### Finding the biaxial strain in the (0001) plane that sets the volume per atom of SiO2 (P3_221)

We seek the biaxial strain in the (0001) plane that brings the volume per atom of SiO2 (P3_221) to 12.79 Å³. The tolerance is 0.04 Å³. Calculations use Vashishta in LAMMPS 22 Jul 2025. Calculations are available only at -2, -1, 0, +1 and +2 %.

A first run at 0 % yields 12.58 Å³. The current result is too low. It is known that stretching a crystal usually gives it more volume. The search therefore moves to +2 %, which gives 12.94 Å³. A straight line through the last two points meets the target near +1.2 %. We take +1 %, the nearest setting, which gives 12.76 Å³. It matches the target of 12.79 Å³ within the tolerance. No further runs are needed.